Searching among crystals that contain carbon for a chosen elastic constant C12

Which of 14 crystals that contain carbon has an elastic constant C12 of 49.57 GPa, within 5.00 GPa? We answer this by calculating candidates one by one with PET-OMAD-S in UPET. The following table gives the formation energy of the candidates, as found in earlier calculations.

\begin{tabular}{lr}
\hline
candidate & formation energy (eV/atom) \\
\hline
Al4SiC2 (R-3m) & 0.02 \\
Ta2C (CdI2 type) & -0.65 \\
HfNbC (R3m) & -0.61 \\
AlB12C2 (R-3m) & -0.05 \\
TiNbCN (P4/mmm) & -1.18 \\
GeSn2C (R3m) & 0.62 \\
HfMoC2 (P-3m1) & -0.17 \\
HfTa5C6 (P-3m1) & -0.76 \\
Ta3WSi4C8 (I-4m2) & 0.21 \\
TiTaC2 (P4/mmm) & -0.89 \\
NaCdC12 (P6/mmm) & 0.02 \\
HfTiC2 (I4\_1/amd) & -0.92 \\
Hf2NbC2N (P3m1) & -1.19 \\
Ta2CS (R-3m) & -0.75 \\
\hline
\end{tabular}

Earlier results help here. Among crystals that contain carbon, those whose formation energy is higher mostly have an elastic constant C12 that is lower, and this guides the choice.

We begin with HfNbC, which gives 109.27 GPa. This is too high, so we turn to a crystal with a higher formation energy: Al4SiC2, with 0.02 eV/atom. It gives 91.39 GPa. Since the result is too high, we move to GeSn2C, whose formation energy of 0.62 eV/atom is higher. Its result is 46.96 GPa. This crystal is the one we were looking for, found after three runs.